Target: a mean nearest-neighbour distance of 2.4467 Å for GaAlAs2 (P3m1), within 0.0009 Å, reached by adjusting the strain along [0001] under uniaxial stress. Each run is a GFN1-xTB calculation in tblite 0.8.0. Only the settings 0, +1.2, +2.4 and +3.6 % can be used for runs.

The search begins at 0 %, which gives 2.4403 Å. So far the result is too low. It is known that stretching a crystal usually moves its atoms apart. The next setting was therefore +2.4 %, which gave 2.4527 Å. The last two runs, joined by a straight line, point to about +1.2 %. At +1.2 %, the nearest available, 2.4469 Å is obtained. This result lies within the tolerance, so no further runs are needed. Total: three runs.